We look for the strain along [100] under uniaxial stress that gives YScTi2O7 (C2) a minimum direct gap of 3.892 eV, within 0.006 eV. Each run is a PBEsol calculation in Quantum ESPRESSO 7.5. Runs were possible at a fixed set of settings only. These were -2, -1, 0, +1 and +2 %.

At 0 %, the calculation gives 3.860 eV. This falls short of the target. A single run cannot show the trend, so we test -1 %. It gives 3.833 eV. Fitting a straight line to the last two runs gives about +1.2 %. So the next run is at +1 %. It gives 3.889 eV. The value is within the tolerance. No further runs are needed.